Search for a target effective hole mass among crystals that contain zirconium

Among 8 crystals that contain zirconium, a crystal with an effective hole mass within 0.1 mₑ of 1.0 mₑ is sought. Each candidate is calculated in turn with PBE+U, using SIESTA. The crystal structures were relaxed beforehand with r2SCAN.

The following table gives each candidate with its band gap, taken from earlier calculations.

```
candidate   structure  band gap (eV)
SrZrAl2O6      P4/mmm          1.714
Sr3ZrTi2O9       Cmmm          2.451
ZrHf2GeO8        Pmm2          3.898
ZrHfTiGeO8         Pm          3.744
ZrHf3O8          Immm          3.692
SrZrAl2O6       I-42m          2.820
KScZr2O6         Amm2          3.330
ZrTiPb2O6       Fm-3m          2.519
```

For crystals that contain zirconium, earlier results indicate that the effective hole mass is mostly larger where the band gap is larger. The choice of candidates follows this. The search begins with KScZr2O6. Its effective hole mass is 1.8 mₑ. The result exceeds the target. The next candidate therefore has a smaller band gap: SrZrAl2O6 (I-42m) (2.820 eV), which gives 1.0 mₑ. With a result inside the tolerance, this is the crystal sought, found after two runs.